Selecting from crystals of space group P-3m1 by their maximum zone-centre phonon frequencies without LO shift

Among 10 crystals of space group P-3m1, the task is to identify a crystal whose maximum zone-centre phonon frequency without LO shift equals 629 cm⁻¹ within 6 cm⁻¹. Each candidate in turn is calculated with rVV10 in the unnamed plane-wave code.

The following table collects the volume per atom of every candidate, taken from earlier calculations.

| candidate | volume per atom (Å³) |
|---|---|
| Ga4GeTe7 | 28.340 |
| YI | 35.633 |
| Y2Ge2Te5 | 32.195 |
| V2Ge2Te5 | 27.185 |
| NbSn3S8 | 23.199 |
| Al2Ge2O5 | 11.450 |
| CrSe2 | 20.866 |
| MgGe2Br6 | 29.010 |
| CrS2 | 17.689 |
| CrTe2 | 26.666 |

For crystals of space group P-3m1, it is known from earlier results that the volume per atom and the maximum zone-centre phonon frequency without LO shift mostly move in opposite directions: those with a larger volume per atom tend to have a lower maximum zone-centre phonon frequency without LO shift. This served as a guide in choosing.

As a starting point, YI is calculated, giving a maximum zone-centre phonon frequency without LO shift of 196 cm⁻¹.

As this is below the target, the next candidate is CrS2, whose volume per atom of 17.689 Å³ is smaller. Its calculation yields 322 cm⁻¹.

Since the result lies below the target, the next candidate should have a smaller volume per atom. This is Al2Ge2O5, with 11.450 Å³, and its calculation gives 628 cm⁻¹.

This value meets the target within the tolerance, so this crystal is the one being looked for.